The question is which of 12 films with (11-20) faces has an electron affinity of 4.340 eV, within 0.070 eV. I answer it by calculating the candidates one after another with rev-vdW-DF2 in VASP 6.6.1. The crystal structures used here had already been relaxed with r2SCAN before I ran these calculations. Before choosing, I collected the band gap of each candidate from earlier calculations, as shown in the following table.

| candidate | crystal structure | film | band gap (eV) |
|---|---|---|---|
| ZnCdO2(11-20) | P3m1 | 10.1 Å | 0.6 |
| CdGeO3(11-20) | R-3c | 7.9 Å | 1.0 |
| Si2Ge3Sn(11-20) | P3m1 | 8.1 Å, H-capped | 1.1 |
| In2AsP(11-20) | R3m | 10.6 Å | 0.7 |
| ZnCdSe2(11-20) | P3m1 | 8.3 Å | 1.6 |
| GeC5(11-20) | P3m1 | 8.3 Å | 0.5 |
| AlGa2As3(11-20) | P3m1 | 10.0 Å | 0.8 |
| GaInP2(11-20) | P3m1 | 8.0 Å | 1.6 |
| Si3GeSn2(11-20) | P3m1 | 8.2 Å, H-capped | 1.0 |
| InSb(11-20) | wurtzite | 4.6 Å | 1.3 |
| Ca2TeSe(11-20) | R3m | 9.5 Å | 2.2 |
| Ga3AlAs4(11-20) | P3m1 | 10.0 Å | 1.3 |

To choose the next candidate, I relied on earlier results for films with (11-20) faces: in these, a larger band gap mostly comes with a smaller electron affinity. The first candidate is Ca2TeSe(11-20), with an electron affinity of 3.095 eV. The value is below the target. I therefore chose InSb(11-20), with its smaller band gap of 1.3 eV, and got 3.823 eV. Drawing a straight line through the two latest results suggests a band gap of roughly 0.7 eV. The closest remaining crystal is In2AsP(11-20), at 0.7 eV, which yields 4.405 eV. This is the crystal I was looking for, so the search ends after three runs.